### Searching crystals of space group R3c for a given formation energy

The aim is to find, among 11 crystals of space group R3c, one with a formation energy of -1.4174 eV/atom (tolerance 0.0800 eV/atom). Each candidate is calculated in turn with WC in SIESTA. Earlier calculations give the following mean nearest-neighbour distances for the candidates:

| candidate | mean nearest-neighbour distance (Å) |
|---|---|
| MnRuO3 | 1.94 |
| AlGaO3 | 1.89 |
| LiTaO3 | 1.94 |
| ZnSiTe3 | 2.70 |
| BiFeO3 | 2.02 |
| ZnSiS3 | 2.30 |
| Ag3PO3 | 1.93 |
| RuBiO3 | 2.11 |
| AlBiO3 | 2.00 |
| AlInS3 | 2.43 |
| Ag3AsO3 | 2.00 |

Earlier results for crystals of space group R3c show that those with a larger mean nearest-neighbour distance mostly have a higher formation energy. That guides the choice here.

First candidate: LiTaO3, with a formation energy of -2.9348 eV/atom.

That is below target. Next is ZnSiS3, with a larger mean nearest-neighbour distance of 2.30 Å. Result: -0.6485 eV/atom.

Linear estimate from the last two points: mean nearest-neighbour distance about 2.18 Å. Nearest candidate left: RuBiO3 at 2.11 Å. Result: -1.1451 eV/atom.

Since the value is too high, a smaller mean nearest-neighbour distance is needed. BiFeO3, with 2.02 Å, gives -1.4375 eV/atom.

That is close enough to -1.4174 eV/atom to be within the tolerance, so this crystal is the one sought.